For 12 silicon-doped crystals, the maximum gap near the Fermi level is calculated successively with r2SCAN in the unnamed plane-wave code until one is found with a value of 1.999 eV, within 0.200 eV.

The distances to the site's neighbours of the candidates are known from previous calculations and are given below.

| candidate | crystal structure | defect | mean distance to neighbours (Å) |
|---|---|---|---|
| Al2O3 | R3m | Si-doped, cell of 35 atoms | 1.886 |
| AlGa3P4 | P-43m | Si-doped, cell of 32 atoms | 2.283 |
| CdAs2 | I4_122 | Si-doped, cell of 24 atoms | 2.488 |
| Al5GaAs2P4 | P3m1 | Si-doped, cell of 48 atoms | 2.359 |
| InAg2BiS4 | Pmn2_1 | Si-doped, cell of 32 atoms | 2.135 |
| In4AsP3 | P-43m | Si-doped, cell of 32 atoms | 2.564 |
| BP | I-4m2 | Si-doped, +1.5% biaxial strain in the (001) plane, cell of 32 atoms | 2.186 |
| Y2O3 | Ia-3 | Si-doped, cell of 40 atoms | 2.512 |
| Al3GaO6 | R3 | Si-doped, cell of 40 atoms | 1.840 |
| GaInHgTe4 | I-4 | Si-doped, cell of 35 atoms | 2.579 |
| AlIn5As6 | Cm | Si-doped, cell of 24 atoms | 2.554 |
| RbGaSbH | P3m1 | Si-doped, cell of 36 atoms | 2.468 |

Prior results for silicon-doped crystals suggest that the maximum gap near the Fermi level is mostly smaller where the distance to the site's neighbours is larger, and the search makes use of this relation. The search begins with Si-doped In4AsP3, for which the calculation gives 0.691 eV. This result is too low, so a crystal with a smaller distance to the site's neighbours is taken next: Si-doped Al5GaAs2P4, whose distance to the site's neighbours is 2.359 Å. It gives 1.568 eV. The last two results, taken along a straight line, suggest a distance to the site's neighbours near 2.258 Å. Among those not yet calculated, Si-doped AlGa3P4 comes closest at 2.283 Å. Its result is 1.837 eV. With this value the search is complete, as this crystal meets the requirement.